My question here is simple: what share of Mg replaced by Cd brings the lattice parameter a of KMgF3 (cubic perovskite) to 3.9632 Å, give or take 0.0200 Å? To find out, I ran r2SCAN calculations in VASP. The settings available to me were limited to 0, 33.3, 66.7 and 100 %.

I started at 66.7 % and got 4.2460 Å. Since the value is too high and one run cannot show the direction, I added a run at 0 %. It gives 3.9705 Å. That meets the target: at 0 %, the value is 3.9705 Å, after two runs in total.